I was looking for one among 15 crystals that contain scandium with a density of 5.203 g/cm³, to within 0.200 g/cm³. Each candidate was calculated in turn in VASP using mBEEF.

The mean atomic mass of each candidate was already known and is listed below.

\begin{tabular}{lr}
\hline
candidate & mean atomic mass (u) \\
\hline
Mg2Sc6O (Fm-3m) & 37.1 \\
YScIn2N4 (R3m) & 52.4 \\
ScAlIn2N4 (R3m) & 44.7 \\
ScPdP (half-Heusler) & 60.8 \\
LaYSc2O6 (P4/mmm) & 41.4 \\
ScAgO2 (R-3m) & 46.2 \\
LuScIn2N4 (P2/m) & 63.2 \\
ScPdAs (half-Heusler) & 75.4 \\
LaScSe3 (Pnma) & 84.2 \\
La3ScO (Pm-3m) & 95.5 \\
ScGaIn2N4 (R3m) & 50.0 \\
Mg2Sc6C (Fm-3m) & 36.7 \\
ScVO4 (I4\_1/a) & 26.6 \\
YScIn2N4 (P2/m) & 52.4 \\
ScAlIn2N4 (P2/m) & 44.7 \\
\hline
\end{tabular}

I relied on a trend seen in earlier results for crystals that contain scandium: a higher mean atomic mass mostly came with a higher density. First I calculated ScAlIn2N4 (P2/m). Its density was 6.579 g/cm³. The result was above the target, so the next candidate needed a lower mean atomic mass. I chose ScVO4 (26.6 u), which gave 4.160 g/cm³. The last two points, on a straight line, pointed to a mean atomic mass of about 34.4 u. Among the remaining crystals, Mg2Sc6C with 36.7 u was closest. It gave 2.762 g/cm³. The step to Mg2Sc6C led away from the target, against expectation, so the mean atomic mass did not tell the whole story. The search continued. Since the value was too low, I went for LaYSc2O6, with a higher mean atomic mass of 41.4 u. It came out at 5.234 g/cm³. Since that was close enough to 5.203 g/cm³, this crystal was the one sought.